The aim here is to find at which share of Ga replaced by In the shear modulus of GaAs (zinc blende) comes to 32.0 GPa, within 0.6 GPa. I answer this with PET-OMat-S calculations in UPET 0.3.1. Calculations can be carried out only at the following settings: 0, 25, 50, 75 and 100 %.

I started the search at 75 %, which gave 26.9 GPa.

With the result below the target and no direction yet known, I tried 50 % next, which gave 29.1 GPa.

The last two runs, joined by a straight line, point to about 17 %. At 25 %, the closest available setting, I obtained 32.1 GPa.

This lies within the tolerance around the target of 32.0 GPa, so I ended the search after three runs.